We seek the pressure that brings the lattice parameter c of HfWTe4 (P3m1) to 13.03 Å, within 0.03 Å, using rev-vdW-DF2 calculations in VASP. Runs can be made only at 0, 2, 4 and 6 GPa.

Run 1 (0 GPa): 13.72 Å. It is known that pressure usually shortens the lattice parameters. With the value too high, the search moves to 4 GPa, which gives 13.19 Å. A straight line through the last two runs reaches the target at about 5.2 GPa. The nearest available setting is 6 GPa, which gives 13.05 Å. The target is 13.03 Å, and this result is within the tolerance. Total: three runs.